NiRu2SiGe2 (P3m1) and the pressure needed for a target lattice parameter c

We look for the pressure that brings the lattice parameter c of NiRu2SiGe2 (P3m1) to 5.089 Å, within 0.005 Å, using PBEsol calculations in GPAW. We can compute the crystal only at 0, 3, 6, 9 and 12 GPa.

At 0 GPa, the calculation returns 5.170 Å. The current value is too high. It is known that pressure usually shortens the lattice parameters, so the search shifts to 3 GPa and finds 5.142 Å. A linear estimate from the last two results points to about 8.7 GPa. We run the closest setting, 9 GPa, and get 5.091 Å. This result lies close enough to the target of 5.089 Å, and the search ends after three runs.